# Adjustment of the pressure to reach a chosen density for Ti2TeSe2S (P3m1)

At what pressure does the density of Ti2TeSe2S (P3m1) reach 6.12 g/cm³, to within 0.04 g/cm³? This is answered with a series of PBE+D3(BJ) calculations in GPAW 26.7.0. Calculations can be carried out only at 0, 2, 4 and 8 GPa, so any answer is restricted to these settings.

A first calculation at 0 GPa returns 5.35 g/cm³. Because pressure raises the density and the current value is too low, the workflow selects 2 GPa as the next setting. It returns 5.58 g/cm³. Drawing a straight line through the two most recent points suggests about 6.7 GPa. The closest setting that can be used is 8 GPa, yielding 6.09 g/cm³. As this falls within the tolerance, the search is complete after three runs.